The aim is to find the share of Si replaced by Bi at which the distance to the site's neighbours of TiTaSi4 (P2_1/m) reaches 2.63 Å, within 0.04 Å. Calculations with PBEsol in VASP 6.6.1 answer this. The set of possible settings was limited to 0, 3.12, 6.25 and 12.5 %.

We begin at 0 %. The result is 2.53 Å. Since the first setting lies at one end of the range, a result that is too low leaves only one side open. The search moves to 6.25 %. This run gives 2.78 Å. Fitting a straight line to the last two runs points to about 2.5 %. We take 3.12 % as the nearest option. The result is 2.74 Å. The settings 0 % and 3.12 % are neighbours, and their results bracket the target of 2.63 Å. Both results miss the tolerance. The closest result, 2.53 Å, comes from 0 %. Interpolating linearly between the two gives an estimate of about 1.5 %.